## Which of the crystals that contain tellurium has the minimum direct gap we want

We have 12 crystals that contain tellurium and want the one whose minimum direct gap is 5.2 eV, within 0.1 eV. Each candidate gets its own GLLB-SC calculation in GPAW 26.7.0, one after another. Before any of this, the structures had been relaxed with a different method, PBE. For every candidate the mean atomic mass is already known, and here it is:

| candidate | structure | mean atomic mass (u) |
|---|---|---|
| LiInTeSe | I2_12_12_1 | 82.1 |
| Mg4Te2SeS | Pm | 57.9 |
| ZnCd4Te5 | Imm2 | 115.3 |
| Ge4SnTe4S | Cm | 95.2 |
| Zn2TeSe | P-4m2 | 84.3 |
| KInTe2 | I4/mcm | 102.3 |
| Cd4Te2SeS | Pm | 102.0 |
| Li2Te | antifluorite | 47.2 |
| Na2Bi2TeS3 | Cm | 86.0 |
| ZnCd3Te4 | Cm | 114.1 |
| BaZrAg2Te4 | Cmm2 | 119.3 |
| Te5Se | C2 | 119.5 |

For crystals that contain tellurium, earlier results show that the mean atomic mass and the minimum direct gap mostly move in opposite directions, with a higher mean atomic mass going along with a smaller minimum direct gap, and that guides the search. The first calculation is for ZnCd3Te4, and the result is 1.3 eV. We're below the target, so we pick Li2Te, whose mean atomic mass of 47.2 u is lower. That gives 5.2 eV. With that result, close to 5.2 eV, this crystal is the one the search was looking for.